# Tuning the minimum direct gap of SnPbO3 (Amm2) through the biaxial strain in the (001) plane

This section searches for the biaxial strain in the (001) plane at which SnPbO3 (Amm2) has a minimum direct gap of 2.33 eV, within 0.01 eV. The runs use PBEsol in VASP. At present, the runs are limited to -3.6, -2.4, -1.2 and 0 %.

First, at −2.4 %: 2.41 eV.

At this point the value is too high. To find out which way to go, a run at −3.6 % is added, and it gives 2.48 eV.

A linear estimate from the previous two runs gives about −1.0 %. Next comes −1.2 %, the nearest available setting, with 2.33 eV.

With the target of 2.33 eV met within the tolerance, the search ends.

Below is a record of each run described so far, listed in the order in which it was carried out.

| strain (%) | minimum direct gap (eV) |
|---|---|
| −2.4 | 2.41 |
| −3.6 | 2.48 |
| −1.2 | 2.33 |